Which strain along [001] under uniaxial stress brings the uniaxial stress of Al2Ga2GeO8 (Cm) to -4.9 GPa, give or take 0.5 GPa? The calculations below, done with SevenNet-l3i5 in SevenNet, settle it. As for the grid, it covers -2, -1, +1 and +2 % and nothing in between, since no other settings could be run.

First try: -1 %, which gives -2.3 GPa. Given that more stretching needs more tensile stress and that the result is too high, -2 % is next. That run returned -4.6 GPa. With that, the target is met within tolerance and no further runs are needed.